Tuning the lattice parameter b of In2B2AsN3 (Cm) by pressure

The task is to locate the pressure for which the lattice parameter b of In2B2AsN3 (Cm) equals 3.2825 Å, with a tolerance of 0.0060 Å. All runs use PBE in Quantum ESPRESSO. Because the runs were restricted to 0, 2.5, 5, 7.5 and 10 GPa, intermediate settings are not considered here.

The first run, at 0 GPa, gives 3.3661 Å. As the result is too high and pressure usually shortens the lattice parameters, the search moves to 2.5 GPa. That run gives 3.3324 Å. Further along in the same direction, at 5 GPa, the calculation gives 3.3002 Å, as the previous step was too short. From a straight line through the latest two points, the target is expected at about 6.4 GPa. The next run therefore uses 7.5 GPa, the closest available setting, and yields 3.2725 Å. The target 3.2825 Å falls between the results for 5 GPa and 7.5 GPa, which are adjacent settings. Both miss the tolerance. Closest: 7.5 GPa, at 3.2725 Å. A straight line between the two results crosses the target near 6.6 GPa.